### Finding a wanted volume per atom among crystals of space group Fm-3m

Which of 13 crystals of space group Fm-3m has a volume per atom of 15.8 Å³, within 1.0 Å³? I calculate the volume per atom with PBEsol in VASP 6.6.1, one candidate at a time. For every candidate I already know the mean atomic mass, as the following table shows.

```
candidate,mean atomic mass (u)
KCd3,94
ZrF6,29
Cu3Sn,77
Sr2OsH6,41
ZrSnI6,121
NaHg3,156
Ti3B,39
NiGe3,69
Sr3Ca,76
Cs3GaF6,58
SnTe3,125
SrSiH6,15
Rb2YInF6,49
```

Within crystals of space group Fm-3m, the earlier data show that a higher mean atomic mass usually means a larger volume per atom. This guides which crystal I look at next.

1. I begin the search with ZrF6 and obtain a volume per atom of 17.3 Å³.
2. The result lies above the target. Next I take SrSiH6, with a lower mean atomic mass of 15 u, and obtain 15.0 Å³.

So this is the crystal the search was after, and I stop here.